The isotopically pure lattice thermal conductivity at 300 K of crystals that contain lithium and a search for a set value

The task is to find, among 16 crystals that contain lithium, a crystal whose isotopically pure lattice thermal conductivity at 300 K is 15 W/(m K) within 1 W/(m K). Each candidate is calculated in turn with PBEsol, using GPAW. The transverse speed of sound of every candidate is already known from earlier calculations. The table lists these values.

```
candidate             transverse speed of sound (km/s)
NaLiTe (P4/nmm)                                   2.05
KLiZnTe2 (I-4m2)                                  1.59
LiScS2 (R-3m)                                     3.83
NaLi7Se4 (P-43m)                                  2.80
LiMgSb (P6_3mc)                                   2.16
Li4SeS (R-3m)                                     3.55
BaLiBi (P-6m2)                                    1.82
LiIrS2 (P-3m1)                                    2.54
Li6BiSb (Pmmn)                                    2.41
CsLiTe (P4/nmm)                                   1.50
Li2S (antifluorite)                               4.46
Li2Se (antifluorite)                              3.02
LiZnP (half-Heusler)                              3.83
LiBePS4 (I-4)                                     2.98
NaLi2As (Heusler)                                 3.09
RbLiSe (P4/nmm)                                   1.98
```

Earlier results for crystals that contain lithium show that those with a higher transverse speed of sound mostly have a higher isotopically pure lattice thermal conductivity at 300 K. This guides the choice of the next candidate.

Starting with Li4SeS, the isotopically pure lattice thermal conductivity at 300 K comes out as 8 W/(m K). Below the target: the next choice is LiScS2, with a higher transverse speed of sound of 3.83 km/s, giving 6 W/(m K). For LiScS2, the result lies further from the target than before. This shows that the transverse speed of sound does not determine everything. Since the result was too low, the search moved to Li2S, a crystal with a higher transverse speed of sound of 4.46 km/s. Its value was 14 W/(m K). This is the crystal sought. It was found after three runs.